Finding the biaxial strain in the (0001) plane at which AlBN2 (P3m1) reaches a target band gap

For AlBN2 (P3m1), the biaxial strain in the (0001) plane is varied until the band gap comes to 5.56 eV, within 0.03 eV. The calculations use HSE06@PBE in GPAW. Before these calculations, all structures were relaxed with PBEsol. Runs are possible at -3.6, -2.4, -1.2 and 0 % only.

The first run, at -2.4 %, gives 5.17 eV.

Since one run cannot show the direction, and the value is below the target, the next run is at -1.2 %. It yields 5.37 eV.

From the last two runs, a linear estimate gives roughly -0.1 %. The closest setting that can be used is 0 %. It yields 5.54 eV.

This is within the tolerance, and the search ends after three runs.